## Search over the pressure for a target band gap of Sr2CrN3 (P-1)

Using WC in Quantum ESPRESSO, we searched for the pressure at which the band gap of Sr2CrN3 (P-1) came to 0.554 eV, within 0.006 eV. Before these calculations, all structures had been relaxed with r2SCAN. Calculations could be done only for the settings 0, 3, 6 and 12 GPa, and no values between or beyond these were available.

A first run was made at 0 GPa. It gave 0.669 eV.

Since the first run had been at the end of the available settings and its value was too high, the remaining candidates all lay on one side. Running 3 GPa next gave 0.628 eV.

The last two runs, joined by a straight line, pointed to about 8.4 GPa. Since the nearest available setting was 6 GPa, the run was made there. It gave 0.604 eV.

A linear estimate based on the last two runs gave about 12.2 GPa. The run at the nearest available setting, 12 GPa, gave 0.557 eV.

The result was within the tolerance, and the search ended here after four runs.